We search for the biaxial strain in the (11-20) plane that brings the mean nearest-neighbour distance of BaGaGeH (P3m1) to 2.1840 Å, within 0.0020 Å, using PBE+D3 calculations in CP2K. Results can be obtained for 0, +1.5, +3 and +4.5 %, but not for intermediate or other settings.

The first run, at +1.5 %, gives 2.1800 Å.

The value so far is too low. Since stretching a crystal usually moves its atoms apart, the next setting is +3 %, which gives 2.1894 Å.

Settings +1.5 % and +3 % are neighbours, and their results lie on either side of the target, 2.1840 Å. Neither is within tolerance, so no setting qualifies. The closest result is 2.1800 Å, for +1.5 %, and a straight line between the two reaches the target at about +2.1 %.